### Screening crystals that contain indium for a chosen volume per atom

In this exercise, the volume per atom of 12 crystals that contain indium is calculated candidate by candidate with PBE in VASP 6.6.1, until one is found at 13.62 Å³ within 0.70 Å³. The table below gives the mean atomic mass of every candidate, which is known beforehand.

| candidate | structure | mean atomic mass (u) |
|---|---|---|
| InNi6As | P4/mmm | 67.7 |
| AlGaIn2N4 | Ama2 | 47.8 |
| GaIn2SbAs2 | P3m1 | 95.2 |
| Al2In3P5 | R3m | 55.3 |
| GaIn3P4 | P-4m2 | 67.3 |
| Al8InPb3 | P-3m1 | 79.4 |
| InFeO3 | P6_3/mmc | 43.7 |
| In5As4P | R3m | 90.5 |
| Sc2AlGaIn2N6 | Pmm2 | 41.7 |
| In2Cu3Au3Sn | P3m1 | 125.5 |
| YScInN3 | Pm | 48.5 |
| LuGa2InO6 | R3 | 52.5 |

The choice is guided by a tendency seen in earlier results for crystals that contain indium: a higher mean atomic mass mostly goes with a larger volume per atom. The search starts at InFeO3, whose calculated volume per atom is 12.16 Å³. This is too low, so a crystal with a higher mean atomic mass is taken next: YScInN3, with a mean atomic mass of 48.5 u. It gives 13.15 Å³. The result matches the target of 13.62 Å³ within the tolerance, so this is the crystal we were looking for.